**Data for CsW3Cl9 (P-3): strain normal to the plane against biaxial strain in the (0001) plane**

Calculations with PET-MAD-S 1.6 in UPET 0.3.1 were used to determine the biaxial strain in the (0001) plane at which the strain normal to the plane of CsW3Cl9 (P-3) reaches -0.836 %, within 0.200 %. No settings other than -1.6, -0.8, +0.8 and +1.6 % were considered in the calculations.

At -1.6 %, the first run yields 8.002 %. The next run used -0.8 %, which gave 0.279 %. This setting was chosen on the side indicated by physics, since a crystal that is stretched in a plane usually gets thinner across it and the preceding value was too high. The direction of the last step was correct, but the step was too small. A run at +1.6 %, further in the same direction, gives -0.832 %. This value lies within the tolerance, so the search was concluded after three runs.